### Screening crystals of three elements for a given band gap

Which of 12 crystals of three elements has a band gap of 0.42 eV, within 0.09 eV? I calculate the band gap one candidate at a time with PBEsol in Quantum ESPRESSO.

The mean atomic mass is already known for each candidate, as listed below.

| candidate | structure | mean atomic mass (u) |
|---|---|---|
| Al2GaP3 | P3m1 | 36.1 |
| TiSiGe | Fdd2 | 49.5 |
| Y2GaN3 | P3m1 | 48.3 |
| Zn2SiO4 | Pbam | 31.8 |
| GaInN2 | Pmmn | 53.1 |
| Sc2TeSe | R-3m | 74.1 |
| SiC2N4 | Pm | 15.4 |
| Ni4HgGe | P-6m2 | 84.7 |
| Ga3SbN4 | Amm2 | 48.4 |
| RbNiCl3 | P6_3/mmc | 50.1 |
| ZnSnO3 | I4/mcm | 46.4 |
| ScAlRh2 | P4/mmm | 69.4 |

For crystals of three elements, earlier results show mean atomic mass and band gap mostly moving in opposite directions: a higher mean atomic mass usually means a smaller band gap. I pick candidates accordingly.

First, Ni4HgGe: 0.00 eV. Too low. I pick Sc2TeSe, with a lower mean atomic mass of 74.1 u, and get 0.00 eV. Since the value falls short, I move to a lower mean atomic mass and choose ScAlRh2 (69.4 u). The result is 0.00 eV. That is too low, so I turn to a crystal with a lower mean atomic mass: GaInN2, at 53.1 u. It gives 0.42 eV. This is the crystal I was looking for, so the search ends here.